This search aimed to find the thickness of a film with (110) faces that brings the density of states near the Fermi level of AlCo (CsCl type) to 0.501 states/eV per atom, within 0.020 states/eV per atom. All runs used revPBE in FLEUR. Structure relaxation had been done in advance, with PBEsol. Runs were only possible at 6, 8, 10 and 12 Å.

The first run, at 10 Å, gave 0.587 states/eV per atom. The value was above the target. Since the direction was not yet known, we tried 12 Å next and got 0.501 states/eV per atom. It lay within the tolerance, and the search stopped there.